The aim is to find the share of Ga replaced by Al that brings the band gap of GaIn2P3 (Cm) to 0.88 eV with a tolerance of 0.03 eV. Calculations are carried out at the PBE+D4 level in CP2K. The calculations employ structures relaxed in advance with PBEsol. Runs are available exclusively at 0, 25, 50, 75 and 100 %, and no intermediate settings were examined.

The first calculation, at 75 %, gives 1.14 eV. The value is too high. Since one run alone does not show which way to proceed, a further run is made at 50 %, which yields 1.05 eV. A linear estimate based on the last two runs places the target near 3 %. The closest setting available is 0 %, which yields 0.79 eV. The last two runs, joined by a straight line, indicate a setting of about 17 %. The nearest available choice is 25 %, returning 0.90 eV. This value meets the target within the tolerance, and no further calculations are required.